**Dependence of the mean nearest-neighbour distance of Ru (fcc) on thickness of a film with (311) faces**

The aim is to find the thickness of a film with (311) faces at which the mean nearest-neighbour distance of Ru (fcc) reaches 2.6246 Å, within 0.0040 Å. This is determined with optB88-vdW calculations in CP2K. Runs are available at 4.6, 6.9, 9.2 and 11.5 Å and at no intermediate or further settings.

Starting at 4.6 Å, the calculated value is 2.3619 Å.
The first run used a setting at one end of the available range, and the result was too low. Only settings on one side are therefore left, and 6.9 Å was run next. It gave 2.5870 Å.
The last step did not go far enough, although the direction was correct. The run at 11.5 Å gives 2.6262 Å.
This meets the target within the tolerance. The search stops here, with three runs made in total.